Finding the biaxial strain in the (10-10) plane at which Ti4AlCdC2 (P-6m2) attains a chosen density

I sought the biaxial strain in the (10-10) plane at which the density of Ti4AlCdC2 (P-6m2) reaches 5.30 g/cm³ within 0.01 g/cm³, using PET-OMAD-S calculations in UPET 0.3.1. Calculations can be carried out only at the following settings: -1.6, -0.8, 0, +0.8 and +1.6 %.

The first run, at 0 %, gave 5.23 g/cm³.
The value obtained so far was too low. Since stretching a crystal usually lowers its density, I chose -0.8 % as the next setting, which gave 5.30 g/cm³.
With this value inside the tolerance, I stopped the search after two runs in total.